The question here: at what biaxial strain in the (0001) plane does the mean nearest-neighbour distance of Cd2TeSe (R3m) reach 2.6589 Å, within 0.0020 Å? We answer it with PBEsol calculations in VASP. Calculations can be done at -3, -1.5, 0, +1.5 and +3 % and at no other settings.

Starting at 0 %, we obtain 2.6811 Å. The current value is too high. From physics, stretching a crystal usually moves its atoms apart, so the search moves on to -1.5 %. The result is 2.6691 Å. Drawing a straight line through the last two results, we expect the target at about -2.8 %. At -3 %, the nearest setting we can use, the result is 2.6577 Å. This is within the tolerance, and no further runs are needed.